This search concerns YScAlN3 (Imm2) and its minimum direct gap. The target is 0.921 eV, with a tolerance of 0.007 eV. The setting to vary is the strain along [001] under uniaxial stress, and the runs use PBEsol in VASP. We can run calculations at the following settings only: -1.2, 0, +1.2 and +2.4 %.

A first calculation at 0 % yields 1.016 eV. This value is too high. One run does not show which way to go. A second run is therefore made at +2.4 %. It gives 0.919 eV.

The result lies within the tolerance. The search took two runs in total. An interpolation between the runs puts exactly 0.921 eV at about +2.35 %.